Objective: find the pressure at which the volume per atom of RhSn (P2_13) reaches 16.537 Å³ within 0.020 Å³. Each run is a PET-OMAD-S calculation in UPET 0.3.1. Runs are available only at the following settings: 0, 1.5, 3 and 4.5 GPa.

First run: setting 0 GPa, result 16.817 Å³. Because pressure lowers the volume per atom, and the value obtained so far is too high, the search moves to 1.5 GPa. This run gives 16.667 Å³.

Assuming a linear dependence between the last two runs gives 2.8 GPa. The closest setting available, 3 GPa, yields 16.525 Å³. This value lies within the tolerance around the target of 16.537 Å³, so the search stops here.